Using GPAW 26.7.0 with HSE06@PBE, several runs were made to find the strain along [100] under uniaxial stress at which NaYC2O6 (C2) has a minimum direct gap of 6.789 eV, allowing a difference of 0.005 eV. The crystal structures used here had been relaxed beforehand with a different method, PBE. Calculations can only be carried out at the following settings: -1.6, -0.8, 0, +0.8 and +1.6 %.

At −0.8 %, the first calculation gives 6.832 eV. The result lies above the target, but with only one run it is not clear which way to move. A second run at +0.8 % gives 6.786 eV. This result is close enough to the target of 6.789 eV, and the search stops after two runs.